Screening crystals of three elements for a target volume per atom

Task: find which of 10 crystals of three elements has a volume per atom of 19.01 Å³, within 0.60 Å³. Volume per atom is calculated one candidate at a time with PBE+D3 in CP2K. Candidates and their mean atomic mass, known beforehand:

| candidate | mean atomic mass (u) |
|---|---|
| K2SnBr6 (P4/mnc) | 75 |
| Si5SnC6 (P3m1) | 28 |
| AlInP2 (R3m) | 51 |
| LiGaSe2 (P-3m1) | 59 |
| GeSn3Se8 (P2/m) | 88 |
| Al2GaAs3 (P3m1) | 58 |
| InCuSe2 (I-42d) | 84 |
| Cd3Te2Se (Imm2) | 112 |
| InCuTe2 (I-42d) | 108 |
| NaInO (P4/mmm) | 51 |

Earlier results for crystals of three elements mostly pair a higher mean atomic mass with a larger volume per atom. The next candidate is chosen on that basis.

Candidate one, InCuSe2, yields 24.68 Å³. The result is above target. Next is LiGaSe2, with a lower mean atomic mass of 59 u, giving 19.21 Å³. The result lies within the tolerance, so the search stops at this crystal.